# ScIn3Cu4O8 (C2/m): reaching a target strain normal to the plane by varying the biaxial strain in the (001) plane

For ScIn3Cu4O8 (C2/m), the biaxial strain in the (001) plane is changed until the strain normal to the plane comes to −1.4 %, within 0.2 %. Method: PBE. Program: GPAW 26.7.0. Runs are available only at -1.6, -0.8, +0.8 and +1.6 %.

Run 1 at +0.8 % gives −0.9 %. The value is too high, and a crystal that is stretched in a plane usually gets thinner across it. So +1.6 % comes next. It gives −1.7 %. Result: no setting found. The target, −1.4 %, sits between the values for the neighbouring settings +0.8 % and +1.6 %. +1.6 % is nearest with −1.7 %. A linear estimate places −1.4 % at about +1.30 %.